## Finding the pressure at which Y2AlIn2N5 (Imm2) reaches a chosen density

The task is to find the pressure at which Y2AlIn2N5 (Imm2) has a density of 6.575 g/cm³, to within 0.020 g/cm³, using calculations with PBE in VASP. The calculations in this exercise can only be run at the following settings: 0, 3, 6 and 9 GPa.

We begin with a run at 6 GPa, which gives 6.692 g/cm³. Our current result is too high, and we know that pressure raises the density. This tells us which side of the range to search, and the next run, with 3 GPa, gives 6.584 g/cm³. This lies within the tolerance of the target, so the search ends here.